We have 13 crystals of three elements. We want one with a minimum direct gap of 3.513 eV, give or take 0.200 eV. Each candidate is calculated in turn with mBJ in VASP. The atomic positions and cells had already been relaxed with LDA. The candidates and their known mean atomic mass:

| candidate | structure | mean atomic mass (u) |
|---|---|---|
| SnPbO3 | Amm2 | 74.8 |
| TaNbO5 | Pm | 50.6 |
| MgZn2S3 | P3m1 | 41.9 |
| MgSiO3 | Pnma | 20.1 |
| Al5GaN6 | P31m | 24.1 |
| ScInO3 | P3m1 | 41.6 |
| Cd4Se3S | Cm | 89.8 |
| LiAlO2 | R-3m | 16.5 |
| ZrTiO4 | Cmmm | 33.8 |
| MgZn2Se3 | Imm2 | 65.3 |
| GeSn2N4 | P2_1/m | 52.3 |
| Hf2GeN4 | P2_1/m | 69.4 |
| Hf5SiN8 | I-4 | 73.8 |

We know something from earlier results. In crystals of three elements, the minimum direct gap is mostly smaller when the mean atomic mass is higher. The search uses this.

We start with Hf2GeN4. The result is 2.756 eV.

We are below the target. We pick a crystal with a lower mean atomic mass. That is MgZn2Se3, with 65.3 u, and it gives 3.286 eV.

Too low. The next choice is GeSn2N4, whose mean atomic mass is lower, at 52.3 u. Its result is 1.926 eV.

The rule of thumb does not hold for GeSn2N4. Its result moved away from the target. Clearly, the mean atomic mass is not the only factor. We are below the target. We pick a crystal with a lower mean atomic mass. That is ScInO3, with 41.6 u, and it gives 4.090 eV.

The linear estimate from the last two results is a mean atomic mass of about 44.5 u. Among the remaining candidates, MgZn2S3 is nearest, with 41.9 u. The result is 4.077 eV.

Too high. The next choice is TaNbO5, whose mean atomic mass is higher, at 50.6 u. Its result is 3.553 eV.

This is the crystal we were looking for. Its result matches the target, 3.513 eV.